# Locating the pressure that yields a desired mean nearest-neighbour distance for Co7Pd6Pt (P4/mmm)

At which pressure does the mean nearest-neighbour distance of Co7Pd6Pt (P4/mmm) reach 2.5687 Å, within 0.0030 Å? We answer this with EAM calculations in LAMMPS. Only the settings 0, 4, 8, 12 and 16 GPa are admissible for the calculations.

At 0 GPa, the initial calculation yields 2.6322 Å. 8 GPa is chosen next because the value is too high and pressure usually brings the atoms closer together. This run gives 2.5974 Å. A straight line through the last two runs reaches the target at about 14.6 GPa. The nearest available setting, 16 GPa, gives 2.5680 Å. No further adjustment is required, as this result meets the tolerance.